Band gap of MgZn2O3 (P3m1) versus pressure: search for a target value

For MgZn2O3 (P3m1), the pressure giving a band gap of 1.29 eV (within 0.01 eV) is determined by AM05 calculations in ABINIT. Before the calculations, each structure was relaxed with PBE. Only the settings 0, 2, 4 and 6 GPa are accessible to the calculations.

We start at 0 GPa and obtain 1.26 eV. With the value of the first run too low at the extreme setting, the search can proceed in one direction only. It continues with 2 GPa, giving 1.29 eV. This lies within the tolerance, and the search is complete.